Calculations with G0W0@r2SCAN in VASP were made, one candidate at a time, to find which of 11 crystals that contain boron reached a band gap of 1.9 eV, within 0.2 eV. These calculations were based on structures that had earlier been relaxed with HSE06. The table below gives the mean atomic mass of every candidate, which was known beforehand.

```
candidate  structure  mean atomic mass (u)
AlBN2            R3m                  16.5
B8SbAsP6        Amm2                  29.3
CuBS2          I-42d                  34.6
ScVB2O6          R-3                  21.4
ScInB2O6         R-3                  27.7
GaBN2           P3m1                  27.1
Ga2BAs2P        Imm2                  55.2
Al3BAs2P2       Fmm2                  37.9
ScGaB2O6         R-3                  23.2
Al2BAs3         Imm2                  48.3
AlB3As2P2       Fmm2                  33.9
```

For crystals that contain boron, a higher mean atomic mass had mostly coincided with a smaller band gap in earlier results, so candidates were selected with this in mind.

Starting with ScInB2O6, the band gap was found to be 6.5 eV. To bring the value down, the search moved to a higher mean atomic mass: Al2BAs3, with 48.3 u, gave 1.5 eV. Since the result was too low, the next candidate was chosen with a lower mean atomic mass. This was Al3BAs2P2 (37.9 u), which gave 1.8 eV. It was thus the crystal the search had aimed at, and no further candidates were examined.